### The volume per atom of Al2InSbAs2 (Imm2) as a function of share of Al replaced by Ga

Calculations with PET-OMAD-S+D3(BJ), run in UPET, were set up to find the share of Al replaced by Ga at which the volume per atom of Al2InSbAs2 (Imm2) reached 25.577 Å³, give or take 0.007 Å³. Only a fixed set of settings was available for the simulations: 0, 25, 50, 75 and 100 %.

The first run, at 50 %, gave 25.594 Å³.
The first value was too high. Without knowing which way to move, we ran a second calculation at 100 %, which gave 25.512 Å³.
The results at 50 % and 100 % fell on either side of the target, so the search moved to 75 %, which gave 25.577 Å³.
This result fell within the tolerance, so no further runs were needed. In all, the search took three runs.

The table that follows records all the runs in the order they took place.

| share replaced (%) | volume per atom (Å³) |
|---|---|
| 50 | 25.594 |
| 100 | 25.512 |
| 75 | 25.577 |